# A target ionisation energy among films with (010) faces

The target is an ionisation energy of 5.57 eV, with a tolerance of 0.07 eV. There are 10 films with (010) faces to choose from. Each ionisation energy comes from an LDA calculation in GPAW 26.7.0. The structures used here come from an earlier relaxation with PBEsol. Previously calculated values of the band gap are shown below. Each row is one candidate.

```json
[
  {"candidate": "Ge2SnTe2Se(010)", "crystal structure": "Cm", "film": "4.2 Å", "band gap (eV)": 0.57},
  {"candidate": "Sc2AlIn3N6(010)", "crystal structure": "–", "film": "10 Å, N at the surface", "band gap (eV)": 0.42},
  {"candidate": "ZnBe2CdTe3Se(010)", "crystal structure": "Cm", "film": "8.2 Å", "band gap (eV)": 2.18},
  {"candidate": "SiGeN2O(010)", "crystal structure": "Cc", "film": "8.5 Å", "band gap (eV)": 2.41},
  {"candidate": "In2SbAs(010)", "crystal structure": "Cm", "film": "6.7 Å", "band gap (eV)": 0.23},
  {"candidate": "Li4TaAlO6(010)", "crystal structure": "Amm2", "film": "15.5 Å", "band gap (eV)": 3.09},
  {"candidate": "K3S2Cl3O7(010)", "crystal structure": "–", "film": "8 Å, S at the surface", "band gap (eV)": 3.31},
  {"candidate": "AlIn2P3(010)", "crystal structure": "Cc", "film": "12.2 Å", "band gap (eV)": 1.16},
  {"candidate": "Cs2RbKS6(010)", "crystal structure": "Cm", "film": "11.4 Å", "band gap (eV)": 1.33},
  {"candidate": "Sb4Te3Se3(010)", "crystal structure": "C2/m", "film": "8.3 Å", "band gap (eV)": 0.82}
]
```

Among films with (010) faces, a larger band gap usually goes with a higher ionisation energy. The search uses this to pick the next candidate. Candidate one is Ge2SnTe2Se(010). Its calculated ionisation energy is 4.61 eV. The last result is too low. A larger band gap should help, so ZnBe2CdTe3Se(010) (2.18 eV) is calculated. It gives 5.73 eV. This lies above the target. Next is Cs2RbKS6(010), whose band gap is smaller, at 1.33 eV. Its result is 4.67 eV. The search stops with no crystal found. To fit, a crystal would need a band gap of at least 1.33 eV and at most 2.18 eV. This follows from the results of three runs and from the rule used to pick candidates. No remaining candidate has such a band gap. The nearest value came from ZnBe2CdTe3Se(010), which has 5.73 eV.